The aim is to find the thickness of a film with (010) faces at which MgGeP2 (Pna2_1) has an ionisation energy of 5.654 eV (within 0.020 eV), using r2SCAN calculations carried out with the unnamed code. Only the settings 4.1, 8.2, 12.2 and 16.3 Å were accessible in the calculations.

A value of 5.692 eV is obtained in the first run, at 12.2 Å. One value that is too high does not indicate how the setting should change, so 4.1 Å is tried next and gives 5.959 eV. Reversing direction after the last step, the calculation at 16.3 Å gives 5.649 eV. That is close enough to 5.654 eV, and the search concludes after three runs.